A sequence of runs with LDA in SIESTA is carried out to identify the biaxial strain in the (100) plane at which the mean nearest-neighbour distance of TaW3S8 (Cm) equals 2.397 Å within 0.001 Å. The settings considered here are restricted to -2, -1, 0, +1 and +2 %.

At 0 %, a value of 2.395 Å is obtained.

It is known that stretching a crystal usually moves its atoms apart. With the current value too low, the calculation was therefore repeated at +1 %, which yielded 2.401 Å.

The search therefore ends without a suitable setting. Although 2.397 Å is bracketed by the results for 0 % and +1 %, neither is close enough. 0 % comes nearest, giving 2.395 Å. By linear interpolation, the target would be reached at about +0.3 %.